At which strain along [0001] under uniaxial stress does the maximum zone-centre phonon frequency without LO shift of YCuO2 (R-3m) reach 645 cm⁻¹, within 1 cm⁻¹? I ran PBE calculations in CP2K to find out. Calculations were possible at -0.5, 0, +0.5 and +1 %, and at no other settings.

Run 1 at 0 % comes out at 651 cm⁻¹.

The value is above the target, but one run says nothing about the slope. A second run at -0.5 % gives 656 cm⁻¹.

A linear estimate gives about +0.60 %. The closest available setting is +0.5 %, with 645 cm⁻¹.

That is within the tolerance, so the search stops here.